Calculations with HSE06@PBE in GPAW are used to find, among 12 crystals that contain tellurium, a crystal with a band gap of 1.941 eV, within 0.080 eV. The candidates are treated one at a time. The crystal structures used in these calculations had previously been relaxed with PBEsol.

The following table lists the known mean atomic mass of each candidate.

| candidate | structure | mean atomic mass (u) |
|---|---|---|
| Li3NbTe2S2 | Cmm2 | 54.13 |
| Cs2TeI6 | Fm-3m | 128.31 |
| Cd3HgTe3S | R3m | 119.08 |
| Mg2ZnCdTe4 | Pm | 92.10 |
| MgZnCd2Te2S2 | P1 | 79.23 |
| Mg2TeSe | P-4m2 | 63.80 |
| Cd6TeSe4S | Cm | 95.83 |
| Zn2Pb2Te2SeS | P3m1 | 113.92 |
| TlBiTe2 | R-3m | 167.14 |
| Zn6Te3SeS2 | P31m | 76.51 |
| Pb3TeSe2 | P2_1/m | 151.19 |
| Zn3CdTe4 | Pm | 102.37 |

For crystals that contain tellurium, previous results suggest that the mean atomic mass and the band gap tend to move in opposite directions: those with a higher mean atomic mass mostly have a smaller band gap. This serves as a guide in the present search.

As the first candidate, Mg2ZnCdTe4 is calculated, yielding a band gap of 2.096 eV. Since the result exceeds the target, the next candidate is chosen with a higher mean atomic mass. This is Zn3CdTe4, with a mean atomic mass of 102.37 u, and its calculation yields 1.890 eV. With this result, the crystal sought has been found, the target of 1.941 eV having been met after two runs.